For InNi2 (P6_3/mmc), the pressure is sought that gives a volume per atom of 13.949 Å³, with a tolerance of 0.030 Å³. All runs use PBE in VASP 6.6.1. Only the settings 0, 2, 4 and 6 GPa are available for the calculations.

Run 1, at 6 GPa, gives 13.594 Å³.

The current result is too low. It is known that pressure lowers the volume per atom, so the search moves to 2 GPa, where the value is 13.951 Å³.

The value is within the tolerance, which ends the search after two runs.

Interpolated between neighbouring runs, exactly 13.949 Å³ falls at about 2.02 GPa.